**Matching a wanted maximum zone-centre phonon frequency without LO shift among crystals of space group P4mm that contain ruthenium**

Among 13 crystals of space group P4mm that contain ruthenium, one is sought whose maximum zone-centre phonon frequency without LO shift is 298.14 cm⁻¹, within 20.00 cm⁻¹. Each candidate is calculated in turn, using MACE-MPA-0 in MACE. For each candidate, the known mean atomic mass is listed below.

```
candidate    mean atomic mass (u)
Ti3Ta2CuRu4                  97.3
TiIrRuGe                    103.4
SrNbRu2Si2                   73.1
ZrRu2MoN2                    69.6
Al3NiPtRu                    72.6
SrTiRu2Si2                   65.6
VIrRuGe                     104.2
Al5Co2PtRu2                  65.0
NbAlNiRu                     69.9
ZrRuPb2O6                    70.3
TaNbRu3W                    126.8
ZrTaNbRu3                   111.4
SrTiRuPbO6                   54.0
```

Among crystals of space group P4mm that contain ruthenium, the mean atomic mass and the maximum zone-centre phonon frequency without LO shift mostly move in opposite directions. So a higher mean atomic mass points to a lower maximum zone-centre phonon frequency without LO shift. This guides the next choice.

The first calculation is for Al3NiPtRu. Its maximum zone-centre phonon frequency without LO shift is 354.42 cm⁻¹. The result is too high. The next candidate is SrNbRu2Si2, with a higher mean atomic mass of 73.1 u. It gives 325.25 cm⁻¹. Since this is too high, Ti3Ta2CuRu4 is chosen next. Its mean atomic mass, 97.3 u, is higher. It gives 314.55 cm⁻¹. That matches the target. No further crystal needs to be checked.